The pressure at which the effective hole mass of Al2InF9 (P4/mmm) comes to 2.695 mₑ, within 0.007 mₑ, is sought. Calculations were performed with PBEsol in VASP. No settings other than 0, 1.5, 3 and 6 GPa were considered in the calculations.

At 0 GPa, the first run yields 2.829 mₑ.

A value that was too high was obtained in the first run, which used one of the two extreme settings. The remaining candidates all lay on one side, and 3 GPa was taken next. The result was 2.748 mₑ.

The target is estimated at about 5.0 GPa by a straight line through the two latest runs. The nearest setting that can be used is 6 GPa, and it gives 2.696 mₑ.

The deviation from the target is within the tolerance. The search was therefore closed.